Search for the strain along [110] under uniaxial stress that gives Hg2Pt (P4/mmm) a target mean nearest-neighbour distance

At which strain along [110] under uniaxial stress does Hg2Pt (P4/mmm) have a mean nearest-neighbour distance of 2.787 Å? A deviation of up to 0.001 Å is accepted. The search uses PBEsol calculations run in VASP. Runs are possible only at the following settings: -3, -1.5, 0, +1.5 and +3 %.

A first run at 0 % gives 2.784 Å. Status: the value is too low. Known relation: stretching a crystal usually moves its atoms apart. Next setting: +3 %. Result: 2.791 Å.

A linear estimate from the last two runs gives about +1.3 %. The closest setting available is +1.5 %. The run there gives 2.787 Å. This matches the target of 2.787 Å closely enough. The search ends.